The task is to find, among 13 films with (10-10) faces, one with a surface energy of 1.86 J/m², give or take 0.10 J/m². Candidates are calculated one by one with PBE in Quantum ESPRESSO.

The mean nearest-neighbour distance of every candidate is known from earlier calculations and is listed here.

| candidate | crystal structure | film | mean nearest-neighbour distance (Å) |
|---|---|---|---|
| MnZnTe2(10-10) | P-3m1 | 10.7 Å | 2.837 |
| CsInI2(10-10) | P-3m1 | 4.5 Å | 3.505 |
| CrSb(10-10) | NiAs type | 10.4 Å | 2.729 |
| CoCu(10-10) | P-3m1 | 4.4 Å | 2.452 |
| TaNb2N3(10-10) | P-62m | 13.4 Å | 2.147 |
| ZrRe2(10-10) | P6_3/mmc | 13.7 Å | 2.723 |
| Na2LiF3(10-10) | P-3m1 | 11.0 Å | 2.050 |
| Zr2CO(10-10) | R-3m | 5.7 Å | 2.126 |
| In2Bi(10-10) | P6_3/mmc | 9.5 Å | 3.133 |
| ZrHf(10-10) | R-3m | 4.6 Å | 2.982 |
| Ti2CN(10-10) | R-3m | 3.5 Å | 1.991 |
| Pd6SiGe2(10-10) | P-62m | 17.4 Å | 2.511 |
| AlN(10-10) | P6_3/mmc | 14.3 Å | 1.901 |

Looking at earlier results for films with (10-10) faces, a larger mean nearest-neighbour distance generally comes with a lower surface energy. This trend, limited to films with (10-10) faces, shapes the search.

The first candidate is Ti2CN(10-10), with a surface energy of 2.66 J/m². Too high, so we turn to a larger mean nearest-neighbour distance, choosing CoCu(10-10) (2.452 Å), which gives 1.81 J/m². This is the crystal being sought, so the search ends here.